I search for the pressure that brings the mean nearest-neighbour distance of GaAs (NiAs type) to 2.57 Å ± 0.01 Å, calculating with PBEsol in GPAW. I can run calculations only at the following settings: 0, 4, 8 and 12 GPa.

Run one, at 0 GPa: 2.67 Å.

So far the result is too high. Because pressure usually brings the atoms closer together, the next run used 8 GPa. It gives 2.60 Å.

Fitting a straight line to the last two runs, I expect the target near 11.4 GPa. The run at 12 GPa, the nearest option, gives 2.57 Å.

It matches the target of 2.57 Å within the tolerance. Search complete.

For reference, I give the full list of runs in the order in which they were carried out.

```
pressure (GPa)  mean nearest-neighbour distance (Å)
0                                              2.67
8                                              2.60
12                                             2.57
```